Here I determine the share of In replaced by Al at which In2CdO4 (spinel) reaches a formation energy of -1.68 eV/atom, within 0.05 eV/atom, by calculation with PBE in Quantum ESPRESSO. Only the following settings can be computed: 0, 25, 50, 75 and 100 %.

My first calculation is at 75 %, and the result is -2.14 eV/atom. The result falls short of the target. I do not yet know the direction, so I try 25 % next, giving -1.66 eV/atom. The result lies within the tolerance, and I end the search. If I interpolate between the runs, the value -1.68 eV/atom falls at about 27.1 %.